Screening crystals that contain antimony to match a target elastic constant C12

In this example we had 11 crystals that contain antimony and wanted to find one with an elastic constant C12 of 22.2 GPa, within 1.0 GPa. We calculated the elastic constant C12 with PBE+D3 in CP2K, one candidate at a time. The volume per atom of each candidate was already known from earlier calculations. We listed these values in the table below.

| candidate | structure | volume per atom (Å³) |
|---|---|---|
| Sb2Se3 | R-3m | 27.3 |
| B4SbAs3 | P-43m | 14.9 |
| BiSb3S6 | R3m | 24.9 |
| Al2SbAs | R3m | 26.3 |
| AlBSbAs | R3m | 21.0 |
| LiSbSe2 | R-3m | 23.1 |
| BiSbTe2Se | R3m | 32.5 |
| Al4SbAs3 | P-43m | 24.8 |
| Al2SbAs | P3m1 | 26.4 |
| GaBSbAs | R3m | 20.9 |
| BiSbSe3 | R3m | 28.2 |

Among crystals that contain antimony, a larger volume per atom had mostly gone together with a lower elastic constant C12 in earlier results. This pattern helped us decide which candidate to try. As the first candidate we took Al4SbAs3. The result was 47.0 GPa. The last value was too high, so we looked for a larger volume per atom. With 32.5 Å³, BiSbTe2Se fit, and it gave 18.6 GPa. We were below the target. Following the rule of thumb, we tried BiSbSe3, whose volume per atom of 28.2 Å³ is smaller. The result was 22.4 GPa. We found our crystal: BiSbSe3, with 22.4 GPa. In total we made three runs.